Searching crystals of two elements for a target volume per atom

This search goes through 14 crystals of two elements to find one with a volume per atom of 28.98 Å³ within 1.00 Å³. Candidates are calculated one by one using r2SCAN+SOC in VASP 6.6.1.

We already know the mean atomic mass of all candidates. Here it is:

```
candidate    structure  mean atomic mass (u)
KBr          rock salt                  59.5
SnO             P4/nmm                  67.4
GaN        zinc blende                  41.9
SnTe         rock salt                 123.2
CdTe       zinc blende                 120.0
ZnSe       zinc blende                  72.2
CsCl         CsCl type                  84.2
PbTe         rock salt                 167.4
SnSe2        CdI2 type                  92.2
CdSe       zinc blende                  95.7
GaAs       zinc blende                  72.3
ZrO2          P4_2/nmc                  41.1
GaP        zinc blende                  50.3
ZrO2          fluorite                  41.1
```

Earlier results for crystals of two elements show that those with a higher mean atomic mass mostly have a larger volume per atom. We use this to guide the choice.

1. We start with ZnSe, which gives 22.76 Å³.
2. Since the result is too low, the next candidate should have a higher mean atomic mass. We take CdSe (95.7 u) and get 28.96 Å³.

We found it: CdSe comes out at 28.96 Å³, within tolerance, after two runs.